For Pd3PtSi2Ge2 (Pm), the pressure giving a density of 9.67 g/cm³ within 0.02 g/cm³ is located with r2SCAN calculations in VASP 6.6.1. Only 0, 2, 4 and 6 GPa are supported as settings for new runs.

Starting at 0 GPa, the result is 9.54 g/cm³.

It is known that pressure raises the density. With the current value too low, 2 GPa was therefore chosen next, and 9.66 g/cm³ was obtained. Since the target is reached within the tolerance, the search is complete.